**Picking a crystal by minimum direct gap among crystals of space group I4_1/amd**

Task: among 8 crystals of space group I4_1/amd, find one with a minimum direct gap of 2.08 eV, within 0.10 eV. Each candidate is calculated separately with r2SCAN in VASP. For every candidate, the mean atomic mass is already available:

```
candidate  mean atomic mass (u)
NaBiS2                    74.02
ScPO4                     23.32
ZnCu2O4                   36.64
YAsO4                     37.97
BaLi2O2                   36.64
ZnCdO2                    52.45
CaZnO2                    34.36
HfSnO4                    60.20
```

The choice is guided by earlier results for crystals of space group I4_1/amd, where a smaller minimum direct gap is mostly found together with a higher mean atomic mass.

We start with ScPO4. Its minimum direct gap comes out as 5.44 eV. That is too high, so the next candidate should have a higher mean atomic mass: ZnCdO2, with 52.45 u. It gives 1.73 eV. The result is too low, so the search moves to a lower mean atomic mass. For YAsO4, with 37.97 u, the value is 4.72 eV. No untried candidate has a mean atomic mass between 37.97 u and 52.45 u, which is where the results so far and the search rule place the wanted crystal. With that, the search is over after three runs. The nearest value came from ZnCdO2: 1.73 eV.